Calculations with optB86b-vdW in VASP are used to find the biaxial strain in the (0001) plane at which Cd2SO (P3m1) attains a density of 5.297 g/cm³, to within 0.009 g/cm³. Runs can be carried out at 0, +1.2, +2.4 and +3.6 %, and at no other setting.

The search begins at 0 %, where the result is 5.465 g/cm³. Physical reasoning fixes the next step. The present value is too high, and stretching a crystal usually lowers its density, so the search continues with +1.2 %, giving 5.402 g/cm³. By a linear estimate through the last two points, the target lies at about +3.2 %. The next run therefore uses +3.6 % and gives 5.292 g/cm³. This value lies within the tolerance of the target, so the search stops here.

All runs described above appear in the table below, in the order of their execution.

| strain (%) | density (g/cm³) |
|---|---|
| 0 | 5.465 |
| 1.2 | 5.402 |
| 3.6 | 5.292 |